# Finding a crystal with the wanted Young's modulus among crystals of space group Pm

We look for a crystal with a Young's modulus of 80.01 GPa, give or take 9.00 GPa, among 12 crystals of space group Pm. The Young's modulus is computed for one candidate after another, with PET-MAD-S 1.6 in UPET 0.3.1. From earlier calculations, the mean nearest-neighbour distance is already known for every candidate:

| candidate | mean nearest-neighbour distance (Å) |
|---|---|
| Zn4TeSeS2 | 2.3938 |
| Cs4Hg2Te3S | 3.0181 |
| NaHfAl4 | 2.8143 |
| Cu2Ag3PdSn2 | 2.7520 |
| ZrSi3Ge2N8 | 1.7756 |
| ZrSn2N4 | 2.0432 |
| HfSiC2 | 1.9486 |
| BaCa7Pb16 | 3.2546 |
| ZrVSiGe | 2.5292 |
| HfTi2WSi4 | 2.4773 |
| Mg3Zn5Te8 | 2.6723 |
| TaNbW2Si6Ge2 | 2.6302 |

In earlier results for crystals of space group Pm, the ones whose mean nearest-neighbour distance is larger mostly have a Young's modulus that is lower, so the mean nearest-neighbour distance is a useful guide here. To start, we calculate BaCa7Pb16 and get 24.74 GPa. Too low a value calls for a smaller mean nearest-neighbour distance. The candidate Cs4Hg2Te3S, with 3.0181 Å, is calculated next and gives 11.17 GPa. The step to Cs4Hg2Te3S went against expectations and away from the target. The mean nearest-neighbour distance alone does not decide the outcome, and we continue from here. Since the value fell short of the target, the next candidate was chosen with a smaller mean nearest-neighbour distance. The calculation for Mg3Zn5Te8 (2.6723 Å) yielded 48.11 GPa. A straight line through the last two results puts the target at a mean nearest-neighbour distance of about 2.3737 Å. Of the candidates left, Zn4TeSeS2 comes nearest (2.3938 Å), and it gives 75.67 GPa. This is the crystal we were looking for, so the search stops here.